### Selecting from films that contain oxygen by electron affinity

Which of 15 films that contain oxygen has an electron affinity of 2.2 eV, within 0.2 eV? We calculate the electron affinity with PBE in SIESTA 5.4.2, one candidate at a time. These calculations use structures relaxed earlier with PBEsol.

The table lists the band gap of every candidate, taken from earlier calculations.

```
candidate,crystal structure,film,band gap (eV)
Mg2ZnSnO4(110),I4mm,8.7 Å,2.011
Sr2HfTiO6(100),I4/m,5.6 Å,3.594
Al8In2O15(0001),–,"11 Å, In at the surface",2.248
ScTaO4(001),C2/m,6.5 Å,3.863
MgTa2O6(001),P4_2/mnm,4.6 Å,1.597
TiGeO4(001),P-42_1m,5.9 Å,2.798
Y2O3(0001),R-3c,10.0 Å,2.920
ZnBe3O4(110),Amm2,3.9 Å,3.624
ZrGeO4(100),Cmmm,6.5 Å,1.664
GeSnO4(010),P2_1/c,9.8 Å,1.144
SiO2(110),rutile,8.9 Å,3.513
MgScGaO4(11-20),R3m,4.9 Å,3.158
Zn3CdO4(010),Cm,5.0 Å,1.500
AlGaO3(110),C2/m,11.6 Å,1.945
La2CdSnO6(001),P2_1/c,12.0 Å,1.793
```

Among films that contain oxygen, earlier results show that a larger band gap mostly goes with a smaller electron affinity. This guides the choice. The first calculation treats Y2O3(0001) and yields 0.5 eV. That is too low, so the next candidate has a smaller band gap: Mg2ZnSnO4(110), at 2.011 eV. It gives 2.7 eV. A straight line through the last two results puts the target at a band gap of about 2.218 eV. Of the remaining candidates, Al8In2O15(0001) comes closest (2.248 eV) and gives 2.2 eV. That is within the tolerance, so this crystal is the one sought. The search stops here.